Selecting one of the films with (11-20) faces by its ionisation energy

The task is to find, among 12 films with (11-20) faces, one with an ionisation energy of 4.83 eV ± 0.10 eV. Candidates are calculated one after another with PBEsol+D3 in SIESTA. Structural relaxation was not part of these runs. It had been done before, with PBEsol.

Before the search starts, the band gap of the candidates is already available from earlier calculations. The values are collected here.

| candidate | crystal structure | film | band gap (eV) |
|---|---|---|---|
| La2SO2(11-20) | P-3m1 | 6.0 Å | 2.33 |
| Mg3P2(11-20) | P-3m1 | 10.3 Å | 0.84 |
| AlGa2As2P(11-20) | P3m1 | 7.9 Å | 1.06 |
| CsLuS2(11-20) | P6_3/mmc | 9.9 Å | 1.96 |
| Zn2CdSe2S(11-20) | P3m1 | 6.0 Å | 2.15 |
| LiAlS2(11-20) | P3m1 | 9.4 Å | 2.19 |
| Mg3ZnS4(11-20) | R-3m | 9.1 Å | 1.25 |
| GaIn3N4(11-20) | R3m | 8.6 Å | 0.50 |
| GaAlN2(11-20) | P3m1 | 7.9 Å | 2.20 |
| K2SBr2O5(11-20) | – | 12 Å, S at the surface | 3.04 |
| Al3Ga2Sb4As(11-20) | R3m | 4.3 Å | 1.39 |
| LaGaO3(11-20) | R-3c | 8.3 Å | 2.73 |

Earlier results for films with (11-20) faces show that those with a larger band gap mostly have a higher ionisation energy. This guides the choice of the next candidate. The first run is for Zn2CdSe2S(11-20) and gives 5.70 eV. The result lies above the target, which points to a smaller band gap. The next candidate is Mg3ZnS4(11-20), with 1.25 eV, and it gives 4.85 eV. With this the search is complete. This crystal meets the target of 4.83 eV within the tolerance.